MnFeB2 (P2_1/m): biaxial strain in the (001) plane required for a target mean nearest-neighbour distance

The mean nearest-neighbour distance of MnFeB2 (P2_1/m) is to be brought to 1.9546 Å (tolerance 0.0010 Å) by varying the biaxial strain in the (001) plane. Each run uses MACE-MPA-0 in MACE 0.3.16. Available settings for the runs: -0.5, 0, +0.5 and +1 %. No other values can be run.

Initial setting +1 %. Result: 1.9568 Å. Value too high at this point. Because stretching a crystal usually moves its atoms apart, the correction points toward +0.5 %. Run at +0.5 %: 1.9515 Å. The target 1.9546 Å falls between the results of the neighbouring settings +0.5 % and +1 %. Neither is within tolerance. Best available: +1 %, 1.9568 Å. By linear interpolation the target would be reached near +0.79 %.